Which of 10 crystals of space group Pm that contain nitrogen has a mean nearest-neighbour distance of 2.1352 Å, within 0.0200 Å? The mean nearest-neighbour distance is calculated for one candidate at a time with CHGNet 0.3.0 in the chgnet package.

The mean atomic mass of each candidate is already known and is listed below:

```
candidate	mean atomic mass (u)
SiGe5N8	35.9
AlIn3N4	53.4
Hf3Nb2Cr3N8	61.8
Hf2CN	95.7
Nb2CN	53.0
V2W3C2N3	71.9
AlGaB4N6	18.7
ZrNb3CN3	53.0
Si5GeN8	23.2
ZrSi5N8	24.6
```

For crystals of space group Pm that contain nitrogen, earlier results suggest that the mean nearest-neighbour distance is mostly larger where the mean atomic mass is higher. The choice of candidates follows this trend.

The first candidate is Hf2CN, with a mean nearest-neighbour distance of 2.2726 Å. Since the value is too high, the search turns to a lower mean atomic mass, choosing V2W3C2N3 (71.9 u). It gives 2.1375 Å. With this result the target is met, and the search among the crystals is complete.